# Locating the biaxial strain in the (001) plane at which ZnO (zinc blende) reached the desired strain normal to the plane

For ZnO (zinc blende), the aim was to find the biaxial strain in the (001) plane at which the strain normal to the plane came to 1.66 %, to within 0.30 %. This was done by calculations with r2SCAN, using VASP. Only the settings -2, -1, +1 and +2 % were open to calculation.

At -2 %, the first calculation yielded 3.04 %. The value obtained so far was too high. Since a crystal that is stretched in a plane usually gets thinner across it, the next run used -1 %, which gave 1.54 %. The result was therefore close enough to the target of 1.66 %, and no further runs were made.